### Selecting a crystal from point defects in crystals that contain nitrogen by its substitution energy

The aim of this numerical experiment is to find, among 10 point defects in crystals that contain nitrogen, one whose substitution energy is 2.800 eV within 0.200 eV. The substitution energy is calculated with MACE-MPA-0+D3(BJ) in MACE, one candidate at a time. The starting point is the change in volume per atom of the candidates, taken from earlier calculations and given in the following table.

| candidate | crystal structure | defect | change in volume (%) |
|---|---|---|---|
| ZrNCl | R-3m | Se-doped, cell of 24 atoms | 1.822 |
| Si2SnN4 | Cc | O-doped, cell of 28 atoms | 0.368 |
| CaGeN2 | I-42d | B-doped, cell of 32 atoms | -2.854 |
| Si3Ge3N8 | Cc | O-doped, cell of 28 atoms | 0.694 |
| ZnSiN2 | R3m | Bi-doped, cell of 28 atoms | 4.566 |
| Mg4Si3SnN8 | C2 | Al-doped, cell of 32 atoms | 1.161 |
| Y3InN4 | R-3m | Zr-doped, cell of 32 atoms | -1.159 |
| Si2GeN4 | P2_1/m | S-doped, cell of 28 atoms | 3.390 |
| Li16Nb2N8O | R-3 | Pb-doped, cell of 27 atoms | 16.783 |
| TiSi5N8 | Pm | S-doped, cell of 28 atoms | 2.867 |

For point defects in crystals that contain nitrogen, earlier results indicate that a larger change in volume per atom mostly comes with a higher substitution energy, so the next candidate is picked accordingly.

For Pb-doped Li16Nb2N8O, with which the search opens, the result is 3.784 eV.

Because the last result is too high, we move to S-doped Si2GeN4, whose change in volume per atom of 3.390 % is smaller. The calculation yields 2.460 eV.

From the last two results on a straight line, the target lies at about 6.829 % in change in volume per atom. The run on Bi-doped ZnSiN2 (4.566 %) gives 3.062 eV.

With the target set at 2.800 eV, the computed values and the rule behind the search indicate that the crystal sought should have a change in volume per atom somewhere between 3.390 % and 4.566 %. None of the untried candidates lies in that range, so the search ends after three runs. The result that came nearest was 3.062 eV, obtained for Bi-doped ZnSiN2.